**Finding a chosen density among crystals of space group I4/mmm**

This entry searches 12 crystals of space group I4/mmm for one with a density of 5.91 g/cm³, within 0.30 g/cm³. Each candidate is calculated in turn with PBEsol in the unnamed code. Each candidate's mean atomic mass is already available, as listed here.

```
candidate,mean atomic mass (u)
Al3W2,89.73
HfCu2Si2,72.35
AlAu2,140.31
AlCu2,51.36
Ti2AlAg,57.65
CsRe2P2,113.46
HfF2,72.16
AlAg2,80.91
Cu3Ge,65.82
NiCu2Pt,95.22
Pd2W,132.23
CeCo2Si2,62.83
```

Earlier results for crystals of space group I4/mmm show that those with a higher mean atomic mass mostly have a higher density, which helps guide the choice.

1. Starting with AlAg2, the calculation gives 8.40 g/cm³.
2. Since the result is above the target, a crystal with a lower mean atomic mass comes next. Ti2AlAg, at 57.65 u, gives 5.97 g/cm³.

The result falls within the tolerance, so this crystal is the answer and no more candidates need checking.